Which of 11 crystals of three elements has a volume per atom of 9.5 Å³, within 0.9 Å³? The volume per atom is calculated for one candidate at a time with PBEsol in VASP.

The mean atomic mass of each candidate is already known and is listed below.

| candidate | structure | mean atomic mass (u) |
|---|---|---|
| Zr3Hf4Al | P-6m2 | 126.8 |
| TaMnGa2 | Cmmm | 93.8 |
| Zn3CdSe4 | P3m1 | 78.1 |
| Bi4TeSe3 | R-3m | 150.1 |
| HfVO4 | I4_1md | 48.9 |
| Ge3SnS4 | Cmmm | 58.1 |
| GeSn2Pb | Pmm2 | 129.3 |
| NaAg3I4 | P-43m | 106.8 |
| Mg5CdO6 | C2/m | 27.5 |
| Al2CuIr | P4mm | 77.4 |
| RbTl6Au4 | P-6m2 | 190.9 |

The choice of the next candidate follows a tendency seen in earlier results for crystals of three elements, where a higher mean atomic mass mostly goes with a larger volume per atom. The search begins with GeSn2Pb. Its volume per atom is 33.2 Å³. Since the result is too high, the next candidate should have a lower mean atomic mass. We choose Mg5CdO6, with 27.5 u, and obtain 10.0 Å³. This value agrees with the target of 9.5 Å³ within the tolerance, so this crystal is the one looked for.